Target: a minimum direct gap of 1.504 eV, give or take 0.090 eV. Candidates: 11 crystals that contain phosphorus. Method: optB86b-vdW in VASP, one crystal per run. Structure relaxation was done separately, with PBEsol. Known beforehand, the mean atomic mass of the candidates:

```
candidate    structure  mean atomic mass (u)
K4PCl            P-6m2                  37.1
GaIn6P7            R3m                  69.7
Ga2In4As3P3         Cm                  76.4
Sr3BPO3       P6_3/mmc                  44.1
BeSnP2           I-42d                  47.4
AlP           wurtzite                  29.0
Li9P2N            R-3m                  11.5
Al2BP3           I-4m2                  26.3
MgSnP2           I-42d                  51.2
GaIn3As2P2       P-4m2                  78.2
ZnSnP2           I-42d                  61.5
```

The choice is guided by earlier results for crystals that contain phosphorus, in which a higher mean atomic mass mostly meant a smaller minimum direct gap.

1. The first crystal calculated is GaIn6P7. Result: 0.461 eV.
2. The result is below the target, so we move to a lower mean atomic mass. K4PCl has 37.1 u and gives 0.538 eV.
3. Since that is too low, we pick a crystal with a lower mean atomic mass, namely Li9P2N at 11.5 u. It gives 1.489 eV.

That fits, so the search stops with this crystal after three runs.